On the share of S replaced by Se at which PbS (rock salt) attains a set density

For PbS (rock salt), the share of S replaced by Se is varied until the density equals 8.491 g/cm³ within 0.030 g/cm³. All runs use LDA in GPAW 26.7.0. Runs can be performed at the following settings only: 0, 25, 50, 75 and 100 %.

A first run at 0 % gives 7.996 g/cm³. The result from the first run, made at one end of the settings, is too low. The search is thus confined to one side, and 25 % follows. The value obtained is 8.164 g/cm³. A straight line through the last two runs reaches the target at about 74 %. The nearest available setting, 75 %, gives 8.494 g/cm³. This result lies within the tolerance, so no further runs are needed. Total: three runs.